Here is how I found the share of Pt replaced by Al at which BaPt (NiAs type) has a lattice parameter c of 5.505 Å, to within 0.010 Å. All runs were done with MACE-MPA-0 in MACE. I should add that I can only run the calculations at 0, 6.25, 12.5 and 25 % and at nothing in between.

At 0 %, the first calculation came out at 5.536 Å.

Because the run at the end of the range already gave too high a value, the remaining candidates all lay on one side of it. Of those, 12.5 % was next, and it gave 5.397 Å.

Because the target falls between the values at 0 % and 12.5 %, the obvious next setting was 6.25 %, which gave 5.469 Å.

The search ended without a match. The target of 5.505 Å lies between the results for the neighbouring settings 0 % and 6.25 %, but neither comes within the tolerance. 0 % is the closer one, giving 5.536 Å. Interpolating linearly between the two, the target would be reached at about 2.9 %.